Finding the pressure that gives SiSnPb2Sb4 (I-4) a chosen mean nearest-neighbour distance

We seek the pressure at which SiSnPb2Sb4 (I-4) has a mean nearest-neighbour distance of 2.891 Å, within 0.003 Å. The calculations use r2SCAN in VASP 6.6.1. Only the following settings can be computed: 0, 1.5, 3 and 4.5 GPa.

First run: at 0 GPa, the value is 2.927 Å. The value so far is too high. We know that pressure usually brings the atoms closer together. The next setting is therefore 1.5 GPa. It gives 2.908 Å. The linear estimate from the last two runs is about 2.8 GPa. We run the nearest setting, 3 GPa. The result is 2.890 Å. This matches the target of 2.891 Å within the tolerance. The search ends after three runs.